## Finding the share of Cs replaced by Na at which CsF (rock salt) reaches a chosen transverse speed of sound

Using VASP with PBEsol, several runs were made to find the share of Cs replaced by Na at which CsF (rock salt) has a transverse speed of sound of 3.39 km/s, allowing a difference of 0.09 km/s. No settings other than 0, 25, 50, 75 and 100 % can be used in the calculations.

The search starts at 25 %, where the result is 1.69 km/s. This is lower than the target. To see which direction helps, a second run is made at 75 %, with a result of 2.32 km/s.

The last step went the right way but not far enough, so the next run goes further, to 100 %. This gives 3.38 km/s. Since this lies within the tolerance, no further runs are needed.